The task is to find the biaxial strain in the (010) plane at which MgSiN2 (Pna2_1) has a minimum direct gap of 4.21 eV. A deviation of 0.02 eV is allowed. Each run is a calculation with PBEsol, done in VASP. Only the following settings can be computed: 0, +1, +2 and +3 %.

The first setting is +1 %. The value there is 4.35 eV.

The value is above the target. We do not yet know the direction. A second run at 0 % gives 4.48 eV.

By a linear estimate, the target is reached at about +2.1 %. We take +2 %, the nearest setting. The run gives 4.20 eV.

This value is close enough to the target of 4.21 eV. The search stops here.